### Target density search in crystals that contain fluorine

Which of 14 crystals that contain fluorine has a density of 2.60 g/cm³, within 0.07 g/cm³? The density is calculated with vdW-DF-cx in SIESTA, one candidate at a time.

For guidance, the known mean atomic mass of each candidate appears in the following table.

| candidate | mean atomic mass (u) |
|---|---|
| KCaCO3F (P-6m2) | 22.60 |
| CaCd3F8 (Pm-3m) | 44.11 |
| TiSnF8 (Cmmm) | 31.86 |
| CsSrF3 (R-3c) | 55.50 |
| LiAsF6 (R-3) | 24.48 |
| TiF4 (I4/mmm) | 24.77 |
| ScInH2F2 (R3m) | 33.30 |
| K2PdF4 (I4/mmm) | 37.23 |
| NaF (rock salt) | 20.99 |
| Sc2Br3F3 (R3) | 48.33 |
| CaHfF6 (Fm-3m) | 41.57 |
| NbS2F (Amm2) | 44.01 |
| LiAlF4 (P-43m) | 18.32 |
| Na2BrF (P4/mmm) | 36.22 |

Earlier results for crystals that contain fluorine show that those with a higher mean atomic mass mostly have a higher density. This guides the choice.

Starting with ScInH2F2 gives 3.54 g/cm³. Since the result exceeds the target, NaF follows, with a lower mean atomic mass of 20.99 u, and yields 2.67 g/cm³. With a result matching 2.60 g/cm³, this crystal is the one looked for. It took two runs.